Our target is a volume per atom of 21.284 Å³ for Si9Pb (R3m), with a tolerance of 0.070 Å³. The quantity to vary is the pressure. Calculations are done with r2SCAN in the unnamed code. The allowed settings are 0, 2, 4 and 6 GPa, and no others.

We begin at 0 GPa. The result is 21.738 Å³. Physics helps here: pressure lowers the volume per atom. The current value is too high. So we move to 4 GPa. Its result is 20.801 Å³. We draw a straight line through the last two results. It meets the target near 1.9 GPa. We run at 2 GPa, the closest setting, and get 21.243 Å³. The result agrees with the target 21.284 Å³ within the tolerance. We stop after three runs.